### Selecting a crystal with a set lattice parameter a from crystals of space group R3m that contain arsenic

Task: find which of 12 crystals of space group R3m that contain arsenic has a lattice parameter a of 3.656 Å, within 0.030 Å. The lattice parameter a is calculated for one candidate at a time with WC in SIESTA 5.4.2.

Each candidate is listed with its known mean atomic mass:

| candidate | mean atomic mass (u) |
|---|---|
| Al4GaAsP4 | 37.65 |
| Ga2In3As3P2 | 77.06 |
| AlInAs2 | 72.91 |
| In5Sb4As | 113.61 |
| GaInAsN | 68.37 |
| Cd2AsCl | 83.80 |
| GaIn4AsP4 | 72.78 |
| B5Sb4As | 61.60 |
| Ga2In2SbAs3 | 89.45 |
| Al5Sb4As | 69.69 |
| AlSb6As3P4 | 79.01 |
| GaBAsP | 46.61 |

For crystals of space group R3m that contain arsenic, the lattice parameter a is mostly larger where the mean atomic mass is higher, according to earlier results. The next candidate is chosen on this basis.

First, AlInAs2 is calculated. Its lattice parameter a is 4.181 Å. Next, with a lower mean atomic mass: GaBAsP (46.61 u), giving 3.606 Å. The result lies below the target, so the search moves to a higher mean atomic mass. B5Sb4As, at 61.60 u, gives 3.667 Å. This is the crystal being looked for. The search ends after three runs.